# Picking out one of the crystals that contain silicon by its band gap

We're looking among 11 crystals that contain silicon for one with a band gap of 2.56 eV, give or take 0.20 eV. Each candidate is calculated with PBEsol in CP2K 2026.2, one after the other. One thing to keep in mind: the structures were relaxed beforehand with a different method, r2SCAN.

The mean atomic mass of every candidate is known in advance, so here it is.

```
candidate    structure  mean atomic mass (u)
SiO2            P6_222                  20.0
ZrHfSi2O8           Pm                  37.8
NiRuSiGe          P2_1                  65.1
Si2SnO6           C222                  30.1
Hf3Si3N8           P-6                  52.3
Si2GeN4            R3m                  26.4
Hf2SiGeO8         Imm2                  48.8
NbSi3C4            R3m                  28.2
Si6GeSnC4           Cm                  34.0
Ni2Ir3RuSi3       P3m1                  97.7
TaW3Si8           C2/m                  79.8
```

We can lean on what is known for crystals that contain silicon. There, those with a higher mean atomic mass have mostly shown a smaller band gap, and this guides the choice. For the first run we take NbSi3C4 and get 0.00 eV. The value is below the target, so we move to SiO2, with its lower mean atomic mass of 20.0 u. It gives 6.34 eV. The linear estimate says a mean atomic mass of about 24.9 u. The best match left is Si2GeN4, with 26.4 u, and it comes out at 2.53 eV. This result falls within the tolerance, which makes this crystal the one being looked for.